# Solution: choosing among crystals that contain aluminium by formation energy

The task is to find, among 10 crystals that contain aluminium, a crystal whose formation energy is -0.204 eV/atom to within 0.050 eV/atom. The formation energy is computed with PBEsol in Quantum ESPRESSO 7.5, one crystal after another.

From earlier calculations we have the following values of volume per atom for the candidates.

\begin{tabular}{lrr}
\hline
candidate & structure & volume per atom (Å³) \\
\hline
Al3CoRh2 & P-3m1 & 12.6 \\
Sc2AlGa3N6 & P31m & 12.1 \\
Li3AlGa2SO5 & P1 & 9.8 \\
AlCo4CuSe8 & F-43m & 17.7 \\
Al3NiRu2 & Cmmm & 12.7 \\
AlGa2BN4 & Pm & 9.7 \\
AlGaIn2AsN3 & Amm2 & 15.8 \\
Al2GaSb3As4P2 & Cm & 23.6 \\
YAlGa2As4 & Pm & 25.3 \\
TiAlN2 & P4/mmm & 8.9 \\
\hline
\end{tabular}

In earlier work on crystals that contain aluminium, crystals with a larger volume per atom mostly had a higher formation energy. We rely on this trend, within crystals that contain aluminium, to pick the next candidate.

1. We start with AlGa2BN4 and obtain -0.812 eV/atom.
2. With the value too low, the next choice is AlGaIn2AsN3, which has a larger volume per atom of 15.8 Å³ and gives -0.142 eV/atom.
3. The value exceeds the target, so Al3NiRu2, with a smaller volume per atom of 12.7 Å³, comes next and gives -0.702 eV/atom.

At this point the search has to stop. We were aiming for -0.204 eV/atom, and the rule we followed, together with what the calculations gave, narrows the volume per atom to between 12.7 Å³ and 15.8 Å³. No untried candidate sits in that interval. Of all three runs, the one for AlGaIn2AsN3 came nearest, at -0.142 eV/atom.